This section follows a search for the biaxial strain in the (001) plane that brings the in-plane stress of Pt2NCl (P-4m2) to -2.93 GPa, with a tolerance of 0.30 GPa, based on PBEsol runs in SIESTA. Runs are available at -1.6, -0.8, +0.8 and +1.6 % and at no other settings, which means the setting in question can only be one of these.

The first run, at -0.8 %, gives -1.38 GPa.

It is known that more stretching needs more tensile stress. With the current value too high, this pointed the search toward -1.6 %, and the run there gave -2.92 GPa.

Since the value is within the tolerance, the search ends at this run, having used two runs in total.